The search covers 13 films with (11-20) faces and looks for an electron affinity of 3.82 eV ± 0.05 eV. Each candidate gets its own HSE03 calculation in VASP. The geometries are those relaxed beforehand with PBEsol.

The table lists the band gap of every candidate, taken from earlier calculations.

<table>
<tr><th>candidate</th><th>crystal structure</th><th>film</th><th>band gap (eV)</th></tr>
<tr><td>ZnHgSe2(11-20)</td><td>P3m1</td><td>8.3 Å</td><td>1.9</td></tr>
<tr><td>ScAlTeC(11-20)</td><td>R3m</td><td>15.2 Å</td><td>0.9</td></tr>
<tr><td>Zn3BeSeS3(11-20)</td><td>P3m1</td><td>7.5 Å</td><td>3.6</td></tr>
<tr><td>AgHF2(11-20)</td><td>R-3m</td><td>7.4 Å</td><td>3.6</td></tr>
<tr><td>Zn2TeS(11-20)</td><td>P3m1</td><td>8.1 Å</td><td>2.8</td></tr>
<tr><td>Al2AsP(11-20)</td><td>R3m</td><td>3.9 Å</td><td>2.6</td></tr>
<tr><td>Pb5TeSe2S2(11-20)</td><td>R-3m</td><td>4.3 Å</td><td>1.9</td></tr>
<tr><td>AlIn2Sb2As(11-20)</td><td>P3m1</td><td>8.9 Å</td><td>1.3</td></tr>
<tr><td>AlBN2(11-20)</td><td>–</td><td>7 Å, Al at the surface</td><td>3.0</td></tr>
<tr><td>Mg2BrCl3(11-20)</td><td>P-6m2</td><td>8.6 Å</td><td>4.1</td></tr>
<tr><td>Al2GaP2N(11-20)</td><td>P3m1</td><td>7.3 Å</td><td>2.1</td></tr>
<tr><td>Cd2SnPb2S5(11-20)</td><td>R3m</td><td>8.0 Å</td><td>1.8</td></tr>
<tr><td>Be3Si3SbP5(11-20)</td><td>–</td><td>11 Å, Sb at the surface</td><td>0.6</td></tr>
</table>

The choice follows a trend seen in earlier results for films with (11-20) faces. Those with a larger band gap mostly have a smaller electron affinity.

We start with Zn3BeSeS3(11-20). Its electron affinity comes out as 2.85 eV. That is too low, so the next candidate has a smaller band gap: Cd2SnPb2S5(11-20), at 1.8 eV. It gives 3.27 eV. The value is too low. Next comes ScAlTeC(11-20), with a smaller band gap of 0.9 eV, and it gives 3.85 eV. This is the crystal sought. The search takes three runs in all.